The biaxial strain in its plane required for the film height of MoTe2 (single layer) to reach 3.53 Å, within a tolerance of 0.01 Å, is located by a series of LDA runs in GPAW 26.7.0. Runs could be performed at 0, +1, +2 and +4 % only.

The first run, at 0 %, gives 3.58 Å. The value from the first run at an extreme setting was found to be too high, which left settings on one side only. +1 % was taken next and gave 3.56 Å. The target is estimated at roughly +2.5 % by a straight line through the last two points. The calculation is performed at the nearest available setting, +2 %, giving 3.53 Å. With this value, the target of 3.53 Å is reached within the tolerance after three runs, and the search was stopped.